# Biaxial strain in the (001) plane as a handle on the strain normal to the plane of Cd4Te2SeS (Pm)

So, for Cd4Te2SeS (Pm), we're looking for the biaxial strain in the (001) plane where the strain normal to the plane comes out at 2.5 %, within 0.3 %. Each run is a PBEsol calculation in GPAW 26.7.0. Here the choice is fixed in advance: a run is possible at -2.4, -1.2, +1.2 and +2.4 % and at no other setting.

Our first run is at -1.2 %, and it returns 1.3 %.

So far the result is too low. We know that a crystal that is stretched in a plane usually gets thinner across it. That points us to -2.4 %, which comes out at 2.6 %.

So we are within the tolerance of the target and can stop here.

Between the runs, an interpolation puts exactly 2.5 % at about -2.31 %.